For ZrAgGe (I4/mmm), which strain along [110] under uniaxial stress brings the volume per atom to 18.527 Å³, give or take 0.008 Å³? We find out by running PET-MAD-S 1.6 in UPET. Only the settings -0.5, 0, +0.5 and +1 % can actually be computed here.

The first run, at -0.5 %, gives 18.361 Å³. The current value is too low. From physics, stretching a crystal usually gives it more volume, so the search moves on to 0 %. The result is 18.415 Å³.

The last two runs, joined by a straight line, point to roughly +1.04 %. We take +1 %, the nearest option, which gives 18.524 Å³. This is within the tolerance, and no further runs are needed.